At which strain along [0001] under uniaxial stress does the volume per atom of WN2 (P6_3/mmc) reach 9.83 Å³, within 0.01 Å³? Calculations with PET-OMat-S in UPET 0.3.1 answer this. The available settings are limited to -2.4, -1.2, 0, +1.2 and +2.4 %.

The search starts at +1.2 %. The result is 9.78 Å³. So far the value is too low. It is known that stretching a crystal usually gives it more volume. This points to +2.4 % as the next setting. The result is 9.83 Å³. This meets the target of 9.83 Å³. The search took two runs.